To find a crystal among 10 crystals of space group Immm with a formation energy of -0.765 eV/atom to within 0.020 eV/atom, sequential PBE calculations were carried out in VASP. For all candidates, the mean atomic mass was available beforehand and is listed below.

| candidate | mean atomic mass (u) |
|---|---|
| Sc9Ni5Ge8 | 58.14 |
| AlIn5As6 | 87.55 |
| Pr3Al4Ga4Fe3 | 69.79 |
| AgAu4 | 179.15 |
| Pt2Ru | 163.74 |
| NdFe10Si2 | 58.37 |
| NdGa6Fe6 | 69.05 |
| Ta2AlGe | 115.38 |
| Pr2Tm4Co2Sn | 132.68 |
| Er3Zn10Co | 86.75 |

Previous results on crystals of space group Immm showed the mean atomic mass and the formation energy mostly rising together, those with a higher mean atomic mass having a higher formation energy. This guided the search. We began with Pt2Ru, which gave 0.030 eV/atom. The result exceeded the target, so a candidate with a lower mean atomic mass was calculated next. For Sc9Ni5Ge8, with 58.14 u, the result was -0.769 eV/atom. This crystal was therefore identified as the one sought, and the search ended after two runs.